We want to know at which pressure the volume per atom of TiC (rock salt) comes to 9.773 Å³, give or take 0.020 Å³. The calculations were done with PBEsol in the unnamed code. I should say that runs are possible at 0, 3, 6 and 9 GPa and at nothing in between.

At 6 GPa, the first calculation gave 9.681 Å³. Up to now the value is too low. It is known that pressure lowers the volume per atom. Following that, the search moves on to 3 GPa, where the result is 9.784 Å³. That meets the target within the tolerance, so there was no need to go further. In all, the search used two runs. Interpolating between the runs, exactly 9.773 Å³ would be reached at about 3.32 GPa.